The minimum direct gap of GaN (wurtzite) depends on the biaxial strain in the (11-20) plane. We look for the biaxial strain in the (11-20) plane that gives 2.08 eV, within 0.01 eV. For this we run WC calculations in Elk 10.4.9. Before these calculations, all structures were relaxed with PBEsol. Settings in between cannot be run. The allowed settings are -3.6, -2.4, -1.2 and 0 %.

The first run is at 0 %. It gives 1.87 eV. The first run used the setting at one end of the range, and its result was too low. Only settings on one side of it are left. The next run uses -1.2 %. It gives 1.95 eV. A linear estimate from the last two runs points to about -3.2 %. We take the nearest setting, -3.6 %. The result is 2.08 eV. The tolerance is met. The search took three runs in total.